### Finding the strain along [110] under uniaxial stress that gives In3CuAs2Se2 (P-4m2) a chosen volume per atom

Calculations with PET-MAD-S 1.6, run in UPET, can tell us at which strain along [110] under uniaxial stress the volume per atom of In3CuAs2Se2 (P-4m2) comes to 26.54 Å³, within a tolerance of 0.02 Å³. It helps to keep in mind that the calculations cover just -3, -1.5, 0, +1.5 and +3 %, and nothing beyond these settings.

At 0 %, the starting point, the result is 26.44 Å³. The value so far is too low. Since stretching a crystal usually gives it more volume, the next setting to try is +3 %, on the side this points to. It gives 26.61 Å³.

Following a straight line through the latest two runs leads to roughly +1.8 %. At +1.5 %, the closest setting, the value is 26.53 Å³. This is close enough to the target of 26.54 Å³, so the search stops after three runs.